The task is to find, among 11 crystals of space group Immm, a crystal whose density is 11.7 g/cm³, within 0.3 g/cm³. Each candidate is calculated in turn with MACE-MPA-0 as implemented in MACE.

The table below lists the known mean atomic mass of every candidate.

```json
[
  {"candidate": "PdRh2", "mean atomic mass (u)": 104.1},
  {"candidate": "TiTaSi2", "mean atomic mass (u)": 71.2},
  {"candidate": "Zr2HfN3", "mean atomic mass (u)": 67.2},
  {"candidate": "Ta2VC3", "mean atomic mass (u)": 74.8},
  {"candidate": "ZrTa4C5", "mean atomic mass (u)": 87.5},
  {"candidate": "TiNbSi2", "mean atomic mass (u)": 49.2},
  {"candidate": "K2MgO2", "mean atomic mass (u)": 26.9},
  {"candidate": "BaSrCu6O8", "mean atomic mass (u)": 45.9},
  {"candidate": "TiVSi2", "mean atomic mass (u)": 38.7},
  {"candidate": "La3Si2N3O4", "mean atomic mass (u)": 48.2},
  {"candidate": "Nb2NiSi2", "mean atomic mass (u)": 60.1}
]
```

For crystals of space group Immm, earlier results indicate that the density is mostly higher when the mean atomic mass is higher. The search makes use of this.

Starting with La3Si2N3O4, we obtain a density of 6.6 g/cm³. The result lies below the target. Moving to a higher mean atomic mass, we calculate ZrTa4C5 (mean atomic mass 87.5 u) and find 12.6 g/cm³. A linear estimate from the last two results places the target near a mean atomic mass of 81.6 u. The closest remaining candidate is Ta2VC3 (74.8 u), which yields 11.8 g/cm³. This crystal is therefore the one that was sought, and the search ends after three runs.